### Adjusting share of Br replaced by I to reach a chosen volume per atom in CsCdBr3 (cubic perovskite)

For CsCdBr3 (cubic perovskite), the volume per atom depends on the share of Br replaced by I. Runs with MACE-MPA-0 in MACE 0.3.16 find the share of Br replaced by I that gives 44.1 Å³, within 0.4 Å³. Runs are possible only at 0, 33.3, 66.7, 83.3 and 100 %.

Run 1 is at 0 %. It gives 36.0 Å³. The value from the first run is too low. That run used an extreme setting, so only one direction is left. We take 33.3 % next. The result is 38.9 Å³. A straight line through the last two runs reaches the target at about 93 %. The nearest available setting is 100 %. It gives 44.3 Å³. This is within the tolerance. The search ends.